Screening crystals that contain oxygen for a target density

Target: a density of 6.35 g/cm³ within 0.09 g/cm³, among 9 crystals that contain oxygen. Each candidate is calculated in turn with PBEsol in VASP. Each candidate with its mean atomic mass, known beforehand:

```
candidate,mean atomic mass (u)
MnZnCd2O4 (P3m1),51
ScTa2AlO8 (P1),47
Hf2VMoO8 (Cmm2),53
Ti2GeSnO8 (P-1),35
LaSc3Bi2O9 (Cm),56
HfWO4 (Cmmm),71
Ge6O (P-31m),65
HfTi2MoO8 (C222),42
TiNiO3 (R3c),31
```

Among crystals that contain oxygen, those with a higher mean atomic mass have mostly had a higher density in earlier results, which guides the search.

TiNiO3 first. Its density comes out as 5.25 g/cm³.

Since the target is undershot, the next candidate is HfTi2MoO8, whose mean atomic mass is higher at 42 u, and it returns 5.61 g/cm³.

A straight line through the last two results puts the target at a mean atomic mass of about 65 u. Nearest among those left is Ge6O (65 u), giving 6.31 g/cm³.

This crystal is the one looked for, and the search ends here.